## The density of Sn4SeS7 (R3m) as a function of strain along [11-20] under uniaxial stress

The goal is a density of 4.33 g/cm³ for Sn4SeS7 (R3m), with a tolerance of 0.01 g/cm³. We vary the strain along [11-20] under uniaxial stress and calculate each case with PET-OMat-S in UPET. Not every setting can be computed. The runs are limited to -1.2, 0, +1.2 and +2.4 %.

At 0 %, the starting point, the value comes out as 4.37 g/cm³.

Here the result is too high. Since stretching a crystal usually lowers its density, we can tell where to look rather than guess. The next run uses +1.2 %, and it yields 4.33 g/cm³. That value is near enough to the target, so we stop after two runs.